## Identification of a crystal with a specified bulk modulus among crystals that contain germanium

The task was to find which of 11 crystals that contain germanium has a bulk modulus of 92 GPa, within 4 GPa. The bulk modulus was calculated for one candidate at a time with r2SCAN in VASP 6.6.1. The table below records the volume per atom of each candidate, as obtained in earlier calculations.

| candidate | structure | volume per atom (Å³) |
|---|---|---|
| Be2SiGeAs3P | P1 | 18.8 |
| CsGeCl3 | cubic perovskite | 29.2 |
| NiSiGe | half-Heusler | 14.2 |
| YAgGe | P-62m | 20.6 |
| MgGeP2 | I-42d | 22.0 |
| Sr6SiGeO2 | P4/mmm | 25.7 |
| GeSe2 | I-42d | 28.2 |
| SiGe | P6_3mc | 21.3 |
| NiGe2 | fluorite | 15.3 |
| GeSn | P-3m1 | 29.0 |
| Sc2Al4FeGe2 | I4/mmm | 16.9 |

For crystals that contain germanium, earlier results indicated that the bulk modulus was mostly lower where the volume per atom was larger. The search made use of this.

The first candidate was NiSiGe, with a bulk modulus of 138 GPa.

The value was above the target. SiGe followed, with a larger volume per atom of 21.3 Å³, and yielded 84 GPa.

By linear estimate, the target corresponded to a volume per atom of about 20.2 Å³. YAgGe was the closest remaining match at 20.6 Å³ and gave 91 GPa.

The result met the target of 92 GPa within the tolerance, so this was the crystal being sought.